## Finding the biaxial strain in the (0001) plane at which MgI2 (R-3m) reaches a target minimum direct gap

For MgI2 (R-3m), the aim is to find the biaxial strain in the (0001) plane at which the minimum direct gap comes to 3.56 eV, within 0.02 eV, using PBE+D3(BJ) calculations in VASP 6.6.1. Within this work, runs are possible at -1.5, 0, +1.5 and +3 % and at no other settings.

A first run is made at 0 % and gives 3.66 eV.

Since the value is too high and one run alone cannot show the direction, a second run follows at +1.5 %, giving 3.56 eV.

With this value inside the tolerance, the search is complete after two runs.